**Selecting among crystals of three elements by longitudinal speed of sound**

Which of 11 crystals of three elements has a longitudinal speed of sound of 2.763 km/s, within 0.200 km/s? To answer this, the longitudinal speed of sound is calculated for one candidate at a time with r2SCAN+rVV10 in VASP.

Values of the mean nearest-neighbour distance for all candidates, obtained in earlier calculations, are collected in the table below.

| candidate | structure | mean nearest-neighbour distance (Å) |
|---|---|---|
| La3InO | Pm-3m | 2.74 |
| LuHS | P4/nmm | 2.43 |
| ZrGeN2 | R-3m | 2.29 |
| BaZrO3 | cubic perovskite | 2.28 |
| HgCdTe2 | P4/mmm | 3.03 |
| Sc3PbB | Pm-3m | 2.53 |
| KMnBi | P4/nmm | 3.10 |
| Nb6AuPt | Pm-3 | 2.65 |
| Al3P2N | P3m1 | 2.13 |
| SrCrO3 | cubic perovskite | 2.06 |
| YScN2 | P4/mmm | 2.35 |

For crystals of three elements, previous results indicate that the mean nearest-neighbour distance and the longitudinal speed of sound tend to move in opposite directions, a larger mean nearest-neighbour distance mostly accompanying a lower longitudinal speed of sound. The next candidate is chosen with this in mind.

Beginning with La3InO, the result is 4.278 km/s. Too high, so the search moves to a larger mean nearest-neighbour distance. HgCdTe2, at 3.03 Å, yields 3.222 km/s. Since the result exceeds the target, KMnBi is chosen next for its larger mean nearest-neighbour distance of 3.10 Å. Its value is 2.886 km/s. This is the crystal sought, as its value is close enough to 2.763 km/s.